Finding the share of Se replaced by S that gives GeSe (single layer) a chosen ionisation energy

Our question: at what share of Se replaced by S does the ionisation energy of GeSe (single layer) reach 4.53 eV, within 0.02 eV? We answer it with PBEsol calculations in VASP. Runs are possible at 0, 25, 50, 75 and 100 %, and at no other setting.

We begin with a run at 75 %. It returns 4.50 eV.

The value is below the target. With a single point we cannot yet see the direction. We try 100 %. The result is 4.58 eV. Here we must stop. The results for 75 % and 100 % bracket the target of 4.53 eV. Yet both miss the tolerance, and there is no setting between them. We report 75 % as the closest, with 4.50 eV. Linear interpolation puts the target near 84 %.